I tried to determine the biaxial strain in the (0001) plane at which InAlN2 (P3m1) reaches a phonon-limited electron mobility at 300 K in the strained plane of 927.4 cm²/(V s), allowing a deviation of 8.0 cm²/(V s). All runs were done with PBEsol in Quantum ESPRESSO. Mobilities combine HSE06 bands (VASP) with GGA electron–phonon couplings (Quantum ESPRESSO). The settings available to me were -1.6, -0.8, 0, +0.8 and +1.6 %, and no others.

For a starting point I chose 0 %. This gave 864.4 cm²/(V s). The first result was too low. To see which direction would bring it up, I also calculated at +1.6 % and got 927.1 cm²/(V s). The result is within the tolerance, which ended the search after two runs.